Among 11 crystals that contain tellurium, I searched for one whose mean nearest-neighbour distance equals 2.6146 Å to within 0.0200 Å, using PET-OMat-S+D3(BJ) calculations in UPET, one candidate at a time. I used the already known mean atomic masses of the candidates, collected in the following table.

```
candidate    structure  mean atomic mass (u)
TaCu3TeSe3         R3m                 92.01
SnBi2Sb2Te7      P-3m1                139.45
CsAuTe            Pmma                152.49
Ag2Te           P2_1/c                114.45
Bi2TeSe2          C2/m                140.70
Mo4Te3Se4S        P3m1                 92.88
MgCd2Te3         I-4m2                105.32
Cd4Te3Se         P-43m                113.93
ScCuTe2           P3m1                 90.93
MgCdTeS           P3m1                 74.09
LiAlTe2          I-42d                 72.28
```

For crystals that contain tellurium, earlier calculations show that the mean nearest-neighbour distance mostly rises with the mean atomic mass: a higher mean atomic mass usually comes with a larger mean nearest-neighbour distance. This guided my choice. The mean nearest-neighbour distance of CsAuTe, the first candidate, is 2.9918 Å. Since the result exceeds the target, the next candidate has a lower mean atomic mass. I took MgCd2Te3 (105.32 u) and obtained 2.8000 Å. Because this is too high, I picked MgCdTeS next, with a lower mean atomic mass (74.09 u). The calculation yields 2.6149 Å. That is within the tolerance of the target, and I stopped the search at this crystal.